The aim is the pressure at which Ga2B2AsN3 (Pmm2) has a band gap of 1.98 eV, within 0.02 eV. Runs with GLLB-SC in GPAW 26.7.0 are used to find it. Structures used here come from an earlier relaxation with rev-vdW-DF2. The available settings are limited to 0, 2, 4, 6 and 8 GPa.

The run at 0 GPa comes first and gives 2.35 eV. The starting setting lay at the limit of the range, and its value exceeded the target. All remaining candidates lay on one side of it. 2 GPa was tried next and gave 2.32 eV. The change was in the right direction but too small. Going further, to 4 GPa, gives 2.23 eV. A linear estimate points to roughly 9.6 GPa, so the next run is at the nearest setting, 8 GPa. It gives 1.99 eV. This is within the tolerance. The search ends after four runs.

All runs are listed below in the order in which they were carried out.

| pressure (GPa) | band gap (eV) |
|---|---|
| 0 | 2.35 |
| 2 | 2.32 |
| 4 | 2.23 |
| 8 | 1.99 |